Required shear strain between [001] and [010] for a given mean nearest-neighbour distance of Mo4Te5S3 (Cm)

I want to know at what shear strain between [001] and [010] the mean nearest-neighbour distance of Mo4Te5S3 (Cm) comes to 2.5317 Å, within 0.0004 Å, and I determine this from r2SCAN+rVV10 calculations run in the unnamed plane-wave code. The settings open to me are 0, +1.5, +3 and +4.5 %. Nothing in between can be run.

Starting point: 0 %, with a result of 2.5335 Å.

The first run was at the end of the setting range, and its value was too high. With only one direction left, I moved to +1.5 %, which gave 2.5318 Å.

This value is acceptable, and I stopped the search.